# Locating a crystal with a set band gap among films that contain indium

Calculations with PBE in GPAW are made for one candidate at a time to find which of 12 films that contain indium has a band gap of 0.544 eV to within 0.060 eV. Table of mean nearest-neighbour distances for all candidates, taken from earlier calculations:

| candidate | crystal structure | film | mean nearest-neighbour distance (Å) |
|---|---|---|---|
| Sc4InN5(010) | Immm | 4.6 Å | 2.169 |
| AlIn2SbAs2(11-20) | P3m1 | 4.4 Å | 2.567 |
| Cs2ScInF6(110) | Fm-3m | 13.4 Å | 2.274 |
| In5As2P3(100) | Imm2 | 8.6 Å | 2.573 |
| Ga2InAs3(100) | I-4m2 | 6.2 Å | 2.535 |
| In2AsN(100) | Pmn2_1 | 3.9 Å | 2.203 |
| In2PN(11-20) | P3m1 | 3.9 Å | 2.173 |
| Al2Ga2InSb5(100) | Imm2 | 4.5 Å | 2.661 |
| In2AsP(11-20) | R3m | 8.6 Å | 2.580 |
| Mg4In2Sn3(111) | – | 12 Å, In at the surface | 2.974 |
| Li3GaIn(11-20) | R3m | 4.6 Å | 2.734 |
| LiIn4Cu(100) | I422 | 10.1 Å | 2.741 |

Among films that contain indium, a larger mean nearest-neighbour distance has mostly gone with a smaller band gap in earlier results, and the search uses this to choose the next candidate. First candidate: AlIn2SbAs2(11-20). Calculated band gap: 1.520 eV. This is too high, so a crystal with a larger mean nearest-neighbour distance is next: Li3GaIn(11-20), with 2.734 Å. It gives 0.000 eV. Linear estimate from the last two points: mean nearest-neighbour distance about 2.674 Å. The closest remaining candidate is Al2Ga2InSb5(100), at 2.661 Å, which yields 1.167 eV. Result of three runs: the target of 0.544 eV was not reached. According to the data collected and the rule used to choose candidates, the wanted crystal should have its mean nearest-neighbour distance between 2.661 Å and 2.734 Å. No untried candidate lies in that interval. The nearest value was 0.000 eV, for Li3GaIn(11-20).